### The strain along [001] under uniaxial stress that gives SrTi2PbO6 (Fm-3m) a chosen transverse strain

This entry finds the strain along [001] under uniaxial stress at which the transverse strain of SrTi2PbO6 (Fm-3m) reaches -0.540 %, within 0.050 %. Calculations with r2SCAN in VASP 6.6.1 supply each value. Only the settings -2, -1, +1 and +2 % are available for this search.

The search begins at -1 %, which yields 0.267 %. The value so far is too high. Since a crystal that is stretched in one direction usually shrinks across it, the search moves to +1 %, which gives -0.259 %.

A straight line through the two latest results meets the target near +2.1 %. The closest available setting is +2 %, which gives -0.508 %. This lies within the tolerance, so the search stops here.

All runs appear below in the sequence in which they were carried out.

| strain (%) | transverse strain (%) |
|---|---|
| -1 | 0.267 |
| 1 | -0.259 |
| 2 | -0.508 |